Among 11 crystals of three elements, the aim is to find a crystal with a Debye temperature of 594 K, within 20 K. Each candidate is calculated in turn, using MACE-MPA-0 in MACE. Earlier calculations already provide the mean nearest-neighbour distance for every candidate, and these values are collected in the following table.

```
candidate,structure,mean nearest-neighbour distance (Å)
GeSn3C2,Cm,2.283
MgMn5Ir2,Amm2,2.625
ZnHg3S4,P6_3mc,2.447
Mg3Se2S,Cmc2_1,2.518
GdAuSn,half-Heusler,2.939
Ti7CoSi8,Pm,2.446
Sc2Si2O7,C2/m,1.724
MoTe2O9,Cmmm,1.925
TaGaO4,P2/c,1.951
TiNbN2,P4/mmm,2.169
GaIn2As3,Cm,2.580
```

Earlier results for crystals of three elements indicate that a larger mean nearest-neighbour distance mostly goes with a lower Debye temperature, and the workflow uses this to choose among the candidates.

Beginning with Ti7CoSi8, the workflow obtains a Debye temperature of 568 K.

Since the result lies below the target, a crystal with a smaller mean nearest-neighbour distance is taken next: GeSn3C2, at 2.283 Å, which gives 267 K.

Here the rule of thumb fails: GeSn3C2 moves the result away from the target, showing that the mean nearest-neighbour distance alone does not determine it. The workflow continues with another candidate. With the last result too low, Sc2Si2O7 is chosen next for its smaller mean nearest-neighbour distance of 1.724 Å. Its calculation gives 680 K.

A straight line through the last two results puts the target at a mean nearest-neighbour distance of about 1.840 Å. Of the remaining candidates, MoTe2O9 comes closest with 1.925 Å, and it gives 597 K.

With this value the crystal meets the requirement, and no further candidates need to be calculated.